# GaInSeS (single layer): steering its mean nearest-neighbour distance with the biaxial strain in its plane

For GaInSeS (single layer), the goal is a mean nearest-neighbour distance of 2.512 Å, with a tolerance of 0.001 Å. The setting to vary is the biaxial strain in its plane, and each run is a PBEsol calculation in GPAW 26.7.0. The available runs cover -1.5, -0.75, 0, +0.75 and +1.5 % and nothing in between.

We start at 0 % and obtain 2.498 Å. It is known that stretching a crystal usually moves its atoms apart. With the current value too low, the search moves to +0.75 % and obtains 2.505 Å.

The last two results, joined by a straight line, suggest about +1.50 %. At +1.5 %, the nearest setting on offer, the value is 2.512 Å. This result falls inside the tolerance, and the search stops here.